We look for the pressure that brings the lattice parameter c of NbO2 (rutile) to 2.879 Å (tolerance 0.002 Å), using PBEsol in Quantum ESPRESSO. Runs are possible only at 0, 2, 4, 6 and 8 GPa.

A run at 0 GPa opens the search with 2.887 Å. The current result is too high. It is known that pressure usually shortens the lattice parameters. This points to 2 GPa, which gives 2.879 Å. This meets the target of 2.879 Å within the tolerance, and the search stops.